**Which of the films that contain tin has the wanted ionisation energy**

Which of 11 films that contain tin has an ionisation energy of 7.1 eV, within 0.2 eV? The ionisation energy is calculated for one candidate at a time with PBE in VASP. Earlier calculations give the mean nearest-neighbour distance for each candidate. They are listed below.

\begin{tabular}{lrrr}
\hline
candidate & crystal structure & film & mean nearest-neighbour distance (Å) \\
\hline
Sn2SbCl(11-20) & R-3m & 9.0 Å & 2.871 \\
Sn3Te2Se(11-20) & P-3m1 & 4.5 Å & 2.875 \\
Sn2Pb3Se3S2(11-20) & R-3m & 6.4 Å & 2.730 \\
Mg2Sn2TeSeC2(11-20) & – & 8 Å, Se at the surface & 2.278 \\
SnCO4(100) & I-4 & 7.3 Å & 1.502 \\
SnPbTeS(100) & Pmmn & 8.7 Å & 2.760 \\
SiSnC2(110) & I-42d & 10.1 Å & 1.937 \\
SnO2(001) & Pbcn & 7.9 Å & 2.042 \\
GeSnSb2Te5(010) & Cm & 6.2 Å & 2.811 \\
ZnAg2SnO4(010) & C2/m & 6.4 Å & 2.034 \\
GeSnO4(110) & I4\_1md & 4.7 Å & 1.888 \\
\hline
\end{tabular}

In films that contain tin, mean nearest-neighbour distance and ionisation energy mostly move in opposite directions, according to earlier results. So a larger mean nearest-neighbour distance points to a lower ionisation energy. This guides the choice.

1. The first calculation, for SnPbTeS(100), gives 4.1 eV.
2. That is too low. The next candidate has a smaller mean nearest-neighbour distance. It is GeSnO4(110), at 1.888 Å, and it gives 8.2 eV.
3. A straight line through the last two results puts the target at a mean nearest-neighbour distance of about 2.122 Å. Of the candidates left, SnO2(001) is closest, at 2.042 Å. It gives 7.2 eV.

This crystal meets the target of 7.1 eV. The search stops here.